**Setting the lattice parameter c of Si3Ge2SnC2 (Cm) by pressure**

For Si3Ge2SnC2 (Cm), the pressure is varied until the lattice parameter c equals 7.2276 Å within 0.0060 Å. Each run is a PBEsol calculation in GPAW. Runs are available only at the following settings: 0, 1.5, 3 and 6 GPa.

Starting at 6 GPa, the calculation gives 7.1470 Å.

Value so far: too low. Known behaviour: pressure usually shortens the lattice parameters. Next setting: 3 GPa, result 7.1963 Å.

A straight line through the last two runs reaches the target at about 1.1 GPa. The nearest available setting is 1.5 GPa, which gives 7.2295 Å.

The result meets the target of 7.2276 Å within tolerance. The search ends after three runs.